# Search over strain along [001] under uniaxial stress for a prescribed uniaxial stress of LaN (rock salt)

This section describes a search for the strain along [001] under uniaxial stress that brings the uniaxial stress of LaN (rock salt) to -2.2 GPa, within 0.4 GPa. All runs use PBEsol in Quantum ESPRESSO. The set of admissible settings is restricted to -2.4, -1.2, +1.2 and +2.4 %.

At +1.2 %, the starting point, the calculation returns 1.9 GPa. The present value is too high. As more stretching needs more tensile stress, the appropriate next setting is -2.4 %. The calculation at this setting gives -4.7 GPa. Fitting a straight line to the two most recent runs gives an estimate of about -1.0 %. The nearest setting that can be used is -1.2 %, where the result is -2.2 GPa. The deviation from -2.2 GPa is within the tolerance. The search is therefore complete after three runs.

The following table records every run described above, in the order of execution.

| strain (%) | uniaxial stress (GPa) |
|---|---|
| 1.2 | 1.9 |
| -2.4 | -4.7 |
| -1.2 | -2.2 |